At which share of Sn replaced by Ge does the shear modulus of SiSn (zinc blende) reach 31.7 GPa, within 0.8 GPa? I answer this with PET-OMAD-S calculations in UPET 0.3.1. Runs are available at 0, 25, 50, 75 and 100 % and at no other settings.

The first run, at 50 %, gives 36.4 GPa. Too high so far. I probe 0 % to see which way the value moves, and obtain 30.2 GPa. With the target between the values at 0 % and 50 %, I choose 25 % next. The result is 32.1 GPa. The value is close enough to 31.7 GPa, so I end the search after three runs. Between the runs, an interpolation puts the exact value of 31.7 GPa at about 19.7 %.

For reference, I give the full list of runs in the order in which they were carried out.

```
share replaced (%)  shear modulus (GPa)
50                                 36.4
0                                  30.2
25                                 32.1
```